# Adjusting the strain along [010] under uniaxial stress to set the volume per atom of TiMo2 (Fmmm)

We seek the strain along [010] under uniaxial stress at which TiMo2 (Fmmm) has a volume per atom of 15.32 Å³, to within 0.01 Å³, and determine it with PET-OMAD-S calculations in UPET 0.3.1. For this question the available settings are -2, -1, 0, +1 and +2 %, and the answer must be drawn from among them.

At 0 %, the starting point, the result is 15.37 Å³.

It helps here to recall that stretching a crystal usually gives it more volume. The value obtained so far is too high, so the next run uses −2 %, on the side this indicates, and yields 15.29 Å³.

Drawing a straight line through the last two results, we expect the target at about −1.2 %. The closest setting we can use is −1 %. It gives 15.32 Å³.

With this result inside the tolerance, the search is complete. It took three runs.